The aim is to find the share of Ga replaced by Al at which the band gap of ScGa3In2N6 (Cm) reaches 2.035 eV, to within 0.040 eV. The band gap is calculated with SCAN in VASP 6.6.1. The geometries were taken from an earlier relaxation with PBE. Calculations are available only at the following settings: 0, 33.3, 66.7 and 100 %.

Starting at 0 %, the result is 1.260 eV. The search proceeds to 66.7 % and obtains 1.771 eV. This follows from the first run, made at the edge of the range, having returned too low a value, which left only one side to explore. The last step went the right way but not far enough, so the next run is at 100 %. It gives 2.033 eV. This value is acceptable, being within the tolerance, and the search concludes with three runs in all.